Which of 11 films with (010) faces has an electron affinity of 5.8 eV, within 0.1 eV? We calculate the electron affinity one candidate at a time with PBE in CP2K. Below is the band gap of each candidate, as found in earlier calculations.

```
candidate         crystal structure                    film  band gap (eV)
InSbTe3(010)                     Cc                  16.3 Å          0.654
ZrGeO4(010)                    Cmmm                   6.8 Å          1.715
GeSnTeS(010)                     Cm                   8.4 Å          0.884
Ca2ClF3(010)                      –  7 Å, Cl at the surface          5.720
AlAgTeSe(010)                    Cc                   4.4 Å          2.644
Sb2As2Te3S3(010)               C2/m                   4.0 Å          1.424
AlIn4As5(010)                    Cm                   6.5 Å          0.511
ZnSnAsP(010)                     Cc                   8.2 Å          0.662
Li2TaNbO6(010)                 Amm2                   6.6 Å          3.900
TiGeO4(010)                    Cmmm                  12.9 Å          1.304
Sc2GaN3(010)                   Immm                   4.5 Å          1.366
```

Earlier results for films with (010) faces show that those with a larger band gap mostly have a smaller electron affinity, which helps choose where to look next. The first candidate is TiGeO4(010), and its electron affinity comes out as 6.6 eV. The value lies above the target, and AlAgTeSe(010), whose band gap of 2.644 eV is larger, is tried next. The result is 3.2 eV. A straight line through the last two results puts the target at a band gap of about 1.619 eV. Of the candidates left, ZrGeO4(010) comes nearest (1.715 eV), and it gives 5.8 eV. That fits the target of 5.8 eV, so this crystal is the answer.